To settle which biaxial strain in the (110) plane yields a density of 5.01 g/cm³ for Sr2VO4 (I4/mmm), within 0.01 g/cm³, a series of PET-OMat-S calculations was run in UPET. Runs are available at -1.5, -0.75, 0, +0.75 and +1.5 % and at no other settings.

The search begins at 0 %, where the result is 4.97 g/cm³. So far the result is too low. Physics offers a guide here: stretching a crystal usually lowers its density. Following that hint, the next run uses -1.5 % and yields 5.07 g/cm³.

On a linear estimate, the target lies at about -0.60 %. The nearest setting that can be used is -0.75 %, and it gives 5.02 g/cm³. That falls inside the tolerance, which brings the search to a close.